Among 12 crystals that contain titanium, a crystal with a density of states near the Fermi level of 1.1 states/eV per atom, within 0.1 states/eV per atom, was sought. Candidates were calculated one after another with PBE in Quantum ESPRESSO.

Earlier calculations had already given the mean nearest-neighbour distance of every candidate. These values were as follows.

```
candidate           mean nearest-neighbour distance (Å)
HfTi2NbN4 (Pmm2)                                  2.147
TiAlN2 (P-4m2)                                    1.945
Ti2TaNi3Ge3 (Amm2)                                2.475
Ti4Mo2CN (P-3m1)                                  2.289
HfTi3CN3 (R3m)                                    2.162
Ti3CdC (Pm-3m)                                    2.295
TiTaPtRu (Pmmm)                                   2.747
TiAl5CoMo (P4/mmm)                                2.648
Ti4AlCN4 (R3m)                                    2.111
HfTiSi2 (Cmmm)                                    2.643
TiCdSO2 (P4/mmm)                                  2.197
TiVWN3 (Amm2)                                     2.121
```

For crystals that contain titanium, earlier results showed that the density of states near the Fermi level was mostly higher where the mean nearest-neighbour distance was larger. The search made use of this. Ti4Mo2CN was calculated first and gave 0.9 states/eV per atom. This was too low, so a crystal with a larger mean nearest-neighbour distance came next: HfTiSi2, with 2.643 Å. It gave 0.5 states/eV per atom. With HfTiSi2, the result went the wrong way despite the rule of thumb, which showed that the mean nearest-neighbour distance alone did not settle the matter. The search was continued. Since the value was below the target, the search moved to a larger mean nearest-neighbour distance with TiTaPtRu, at 2.747 Å, which gave 1.0 states/eV per atom. This crystal was the one sought, and no further candidates were examined.